Which of 15 crystals that contain sulfur has a formation energy of −1.439 eV/atom, within 0.040 eV/atom? We calculated the formation energy with PET-OMAD-S in UPET, one candidate at a time.

Below, the candidates are listed with their known mean atomic mass.

```
candidate    structure  mean atomic mass (u)
InBiS             P3m1                 118.6
Zn3CdS4           P3m1                  54.6
Pb7SeS6           C2/m                 123.0
Pb6TeSe2S3        C2/m                 135.4
Zn4TeSeS2           Pm                  66.5
Zn2Hg4Te3S3         Pm                 117.7
Nb2CS         P6_3/mmc                  57.5
Hg3Te2S           P3m1                 148.2
SrLi2GeS4        I-42m                  37.8
Pb2SeS           Fd-3m                 131.4
MgAu2SnS4          I-4                  83.1
InS             I4/mcm                  73.4
Sn4Se3S         P4/mmm                  93.0
AlGaAu2S4          I-4                  77.4
ZrTiS4          P2_1/m                  44.6
```

Earlier results for crystals that contain sulfur show that those with a higher mean atomic mass mostly have a higher formation energy. We used this to guide the choice.

For Zn2Hg4Te3S3, the first candidate, the formation energy is −0.256 eV/atom. To lower the result, we chose ZrTiS4, whose mean atomic mass is lower (44.6 u). This gives −1.433 eV/atom. This crystal meets the target of −1.439 eV/atom, and the search ends.